### Matching a required mean nearest-neighbour distance among crystals that contain oxygen

Goal: a mean nearest-neighbour distance of 2.132 Å, within 0.020 Å, among 11 crystals that contain oxygen. Candidates are run singly with MS1 in VASP.

Each candidate's mean atomic mass is known in advance:

```
candidate           mean atomic mass (u)
Ba2ZrTiO6 (P4/mmm)                    51
SiO2 (Pa-3)                           20
SrZnO2 (Cmcm)                         46
BaSrZn2O4 (Amm2)                      52
Ca6SiGeO2 (P4/mmm)                    37
SiGe3N4O2 (P1)                        33
GeO2 (rutile)                         35
LaCuO2 (R-3m)                         59
Ge2N2O (Cmc2_1)                       38
Ba3Ga2O6 (I4/mmm)                     59
Sc2Ge2O7 (C2/m)                       32
```

The choice is guided by earlier results for crystals that contain oxygen: where the mean atomic mass is higher, the mean nearest-neighbour distance is mostly larger as well.

Starting with Ge2N2O, the calculated mean nearest-neighbour distance is 1.782 Å. BaSrZn2O4 follows, chosen for its higher mean atomic mass of 52 u. Result: 2.161 Å. A straight-line estimate gives a mean atomic mass of about 51 u. Of the remaining candidates, Ba2ZrTiO6 at 51 u is nearest. Result: 2.188 Å. The result for Ba2ZrTiO6 moved away from the target, against the rule of thumb. Mean atomic mass is not the only factor. To bring the value down, SrZnO2 (mean atomic mass 46 u, so lower) is tried: 2.138 Å. With this result inside the tolerance, this crystal is the answer. The search ends.